The volume per atom of KTaO3 (cubic perovskite) as a function of biaxial strain in the (001) plane: search for the target value

For KTaO3 (cubic perovskite), the biaxial strain in the (001) plane giving a volume per atom of 12.872 Å³ within 0.040 Å³ is located with PBE calculations in VASP 6.6.1. Only -2, -1, 0, +1 and +2 % are supported as settings for new runs.

The first run, at 0 %, gives 13.076 Å³.

It is known that stretching a crystal usually gives it more volume. With the current value too high, -1 % was therefore chosen next, and 12.863 Å³ was obtained. This is within the tolerance, and the search ends.